The question is which of 11 crystals that contain nickel has a formation energy of -0.16 eV/atom, within 0.03 eV/atom. The formation energy is calculated with PBE in VASP 6.6.1, one candidate after the other.

Earlier calculations provide the volume per atom for all candidates, as listed here.

```
candidate     structure  volume per atom (Å³)
Dy3Ni3P4          I-43d                  17.0
Fe4CoNi2Pt         P4mm                  12.2
YZr2Al3Ni3         Ima2                  16.8
PrGa2NiPt        P2_1/c                  19.2
V5Ga18Ni3            Cm                  15.9
Ni9Sn2Sb         I4/mmm                  13.0
Fe9NiPt2         P4/mmm                  12.6
Mg2ScNi          P6_3cm                  18.6
MnFeNi3PdPt2       Amm2                  13.2
NaFeNiAs2         I-4m2                  17.6
YNi4B            P6/mmm                  12.4
```

Earlier results for crystals that contain nickel show that those with a larger volume per atom mostly have a lower formation energy. This guides the choice. The search begins with MnFeNi3PdPt2, which gives -0.20 eV/atom. Too low. We pick a candidate with a smaller volume per atom, Ni9Sn2Sb (13.0 Å³). The result is -0.16 eV/atom. This is the one that was looked for. The search stops after two runs.